The aim is to determine the biaxial strain in the (010) plane for which Si5GeN8 (Pm) attains a density of 3.66 g/cm³, within a tolerance of 0.01 g/cm³. The calculations are carried out in VASP 6.6.1 with PBEsol. Calculations are available only at the following settings: -1.5, 0, +1.5 and +3 %.

The first run, at 0 %, gives 3.58 g/cm³. So far the result is too low. It is known that stretching a crystal usually lowers its density. The search therefore moves to −1.5 %, which yields 3.66 g/cm³. This is close enough to the target of 3.66 g/cm³ to satisfy the tolerance. The search therefore ends, having required two runs.